Which of 12 films with (001) faces that contain tin has a work function of 3.998 eV, to within 0.020 eV? To find out, the work function is calculated for one candidate at a time with PBEsol in Quantum ESPRESSO 7.5.

Here are the candidates alongside their mean nearest-neighbour distance, as found in earlier calculations.

| candidate | crystal structure | film | mean nearest-neighbour distance (Å) |
|---|---|---|---|
| CuAuSn2(001) | Pnnm | 6.4 Å | 2.658 |
| Ti3Sn(001) | Cmcm | 4.7 Å | 2.705 |
| RhSn(001) | P2_13 | 5.1 Å | 2.626 |
| In3Sn2(001) | – | 11 Å, Sn at the surface | 3.262 |
| Cu2AuSn(001) | Cmcm | 8.8 Å | 2.675 |
| ZnSnSb2(001) | P-4m2 | 14.1 Å | 2.866 |
| InCu2Ag2Sn(001) | – | 13 Å, In at the surface | 2.687 |
| HfSn(001) | P2_13 | 5.6 Å | 2.889 |
| Cu2Ag2PdSn(001) | – | 13 Å, Pd at the surface | 2.662 |
| MnAl2ReSn2(001) | P-4m2 | 18.3 Å | 2.642 |
| SnAs(001) | rock salt | 14.3 Å | 2.779 |
| Cu2Ag2SnSb(001) | – | 13 Å, Sb at the surface | 2.689 |

The choice is guided by what earlier results show for films with (001) faces that contain tin: those with a larger mean nearest-neighbour distance mostly have a smaller work function.

We start with Ti3Sn(001), which gives 4.322 eV. Too high, so we turn to a larger mean nearest-neighbour distance, choosing HfSn(001) (2.889 Å), which gives 4.000 eV. With that result, the search has found its crystal, after two runs.